We set out to find which of 13 crystals of space group I4mm has a density of 4.38 g/cm³, within 0.20 g/cm³, calculating the density with PBEsol in ABINIT for one candidate at a time. We started from the known mean atomic mass of all candidates, given in the table below.

<table>
<tr><th>candidate</th><th>mean atomic mass (u)</th></tr>
<tr><td>TiSnPb2O6</td><td>68</td></tr>
<tr><td>Ta2NbSiC2</td><td>84</td></tr>
<tr><td>TiCu2AgW</td><td>93</td></tr>
<tr><td>BaTiPbO4</td><td>65</td></tr>
<tr><td>HfSnPb2O6</td><td>81</td></tr>
<tr><td>BaTi2PbO6</td><td>54</td></tr>
<tr><td>YScInN3</td><td>48</td></tr>
<tr><td>SnP</td><td>75</td></tr>
<tr><td>TiTaCu2Ag</td><td>93</td></tr>
<tr><td>ZrSnPb2O6</td><td>72</td></tr>
<tr><td>TaVO5</td><td>45</td></tr>
<tr><td>TaNbO5</td><td>51</td></tr>
<tr><td>SrLaInO4</td><td>58</td></tr>
</table>

The selection was guided by the trend seen earlier for crystals of space group I4mm, in which a higher mean atomic mass mostly comes with a higher density.

1. A first calculation, for BaTiPbO4, yielded a density of 7.45 g/cm³.
2. The result was too high. We therefore chose a candidate with a lower mean atomic mass, TaVO5 with 45 u, and obtained 4.40 g/cm³.

With this result the sought crystal had been found, and no further candidates were examined.